The question is which of 10 films with (0001) faces has a band gap of 0.326 eV, within 0.080 eV. We calculate the band gap with LDA in Quantum ESPRESSO, one candidate at a time. The table below lists the mean nearest-neighbour distance for every candidate, taken from earlier calculations.

| candidate | crystal structure | film | mean nearest-neighbour distance (Å) |
|---|---|---|---|
| Ru3Mo(0001) | P6_3/mmc | 6.4 Å | 2.5718 |
| LiNbO3(0001) | R-3 | 18.5 Å | 1.9141 |
| LaY2(0001) | – | 9 Å, Y at the surface | 3.4440 |
| Al3InO6(0001) | – | 9 Å, In at the surface | 1.8229 |
| K3P(0001) | P6_3/mmc | 19.4 Å | 3.2085 |
| In2O3(0001) | R-3c | 7.2 Å | 2.0412 |
| Ge3N4(0001) | P6_3/m | 6.1 Å | 1.7694 |
| Ti2O3(0001) | R-3c | 11.5 Å | 1.9259 |
| LaY(0001) | – | 12 Å, Y at the surface | 3.3825 |
| Te(0001) | P3_121 | 9.9 Å | 2.8178 |

So for films with (0001) faces, the earlier results suggest a rule: when the mean nearest-neighbour distance is larger, the band gap is mostly smaller. We use that to pick candidates.

We start with LaY(0001), and its band gap comes out at 0.000 eV. Since that's too low, we look for a smaller mean nearest-neighbour distance. For K3P(0001) the mean nearest-neighbour distance is 3.2085 Å, and the result is 0.271 eV. This is close enough to the target of 0.326 eV, so the search can stop with this crystal.